### Selecting from crystals that contain mercury by net spin moment per atom

The task is to find which of 10 crystals that contain mercury has a net spin moment per atom of 2.6 μB, within 0.1 μB. The net spin moment per atom is calculated for one candidate at a time with PBE in VASP. Earlier calculations have already provided the mean nearest-neighbour distance of these candidates. They are listed here.

```
candidate    structure  mean nearest-neighbour distance (Å)
Hg3Ru9B2C        P-3m1                                 2.23
Eu3LuCd2Hg2      P-4m2                                 3.29
GdHgPb        P6_3/mmc                                 3.17
Mn4HgO8           C2/m                                 2.05
CdNi4HgO8        I-4m2                                 1.98
Rb3KNiHgO4        Amm2                                 2.24
Eu2CdHg        Heusler                                 3.38
LiNdHg2        Heusler                                 3.19
CuHgC2O6           R-3                                 1.49
CaFe4HgO8          R3m                                 1.99
```

For crystals that contain mercury, earlier results suggest that the net spin moment per atom is mostly larger when the mean nearest-neighbour distance is larger. The choice of candidates follows this trend.

For the first candidate, LiNdHg2, the calculation gives 1.0 μB. Since the value is too low, we pick Eu2CdHg, whose mean nearest-neighbour distance is larger at 3.38 Å. The calculation gives 3.5 μB. The linear estimate from the last two results is a mean nearest-neighbour distance of about 3.31 Å. We take Eu3LuCd2Hg2, the nearest candidate left with 3.29 Å, and obtain 2.6 μB. Its result is within the tolerance, so the search stops here with this crystal as the answer.